Finding the biaxial strain in the (110) plane that gives GeO2 (P4_12_12) a chosen strain normal to the plane

Which biaxial strain in the (110) plane gives GeO2 (P4_12_12) a strain normal to the plane of -0.416 %, within 0.100 %? To find out, we calculate the strain normal to the plane with PBE+D3(BJ) in CP2K at several settings. Only the settings -1.6, -0.8, +0.8 and +1.6 % are open to calculation, and no values in between can be tried.

Starting at -1.6 %, we find 1.342 %.

So far the value is too high. Physics gives a clear hint here: a crystal that is stretched in a plane usually gets thinner across it. Following that hint, we move to -0.8 % and obtain 0.721 %.

By a straight-line estimate from the two latest runs, we need about +0.66 %. The closest setting is +0.8 %, which gives -0.442 %.

This is within the tolerance, and the search ends here after three runs.